At what thickness of a film with (100) faces does the band gap of RbGeCl3 (P2_1/m) reach 3.86 eV, to within 0.01 eV? We answer this with calculations using PBEsol in GPAW. The setting cannot be varied freely here, because results can be obtained at 5.5, 10.9, 16.4 and 21.9 Å and at no other values.

The first run, at 21.9 Å, gives 3.62 eV. The first run sat at the very edge of the available settings, and its value came out too low. That leaves only one direction in which to move, so the next run uses 10.9 Å. The result is 3.70 eV.

That moved towards the target without reaching it, so the next run goes on to 5.5 Å and yields 3.85 eV. This falls within the tolerance, and with it the search ends after three runs in all.

To close the exercise, the table below summarizes each run in the sequence in which it was made.

| thickness (Å) | band gap (eV) |
|---|---|
| 21.9 | 3.62 |
| 10.9 | 3.70 |
| 5.5 | 3.85 |